**Tuning the mean nearest-neighbour distance of In3BAs4 (Pm) through the strain along [010] under uniaxial stress**

At which strain along [010] under uniaxial stress does the mean nearest-neighbour distance of In3BAs4 (Pm) reach 2.3945 Å, within 0.0006 Å? We answer this with PBE calculations in VASP 6.6.1. We can run calculations at 0, +1.5, +3 and +4.5 %, and at no other settings.

At 0 %, the starting point, the result is 2.3902 Å.

So far the value is too low. Since stretching a crystal usually moves its atoms apart, the next run moves to the side that this points to, with +1.5 %, and gives 2.3942 Å.

This meets the tolerance, and the search ends here, having taken two runs in total.